# Strain along [010] under uniaxial stress as a means of setting the uniaxial stress of AlCuBr2Cl2 (Cm)

The aim is to find the strain along [010] under uniaxial stress at which AlCuBr2Cl2 (Cm) has a uniaxial stress of -1.519 GPa, to within 0.100 GPa. Calculations were carried out with PET-OMat-S+D3(BJ) in UPET. Calculations are available only at -2, -1, +1 and +2 %.

At +1 %, the initial calculation yields 0.662 GPa. The result up to this point is too high. Given that more stretching needs more tensile stress, the setting -1 % is taken next, and it gives -0.728 GPa.

According to a straight line through the last two values, the target should be met at roughly -2.1 %. The run at -2 %, the nearest setting available, gives -1.505 GPa. As this lies within the tolerance around the target value, -1.519 GPa, the search stops here after three runs.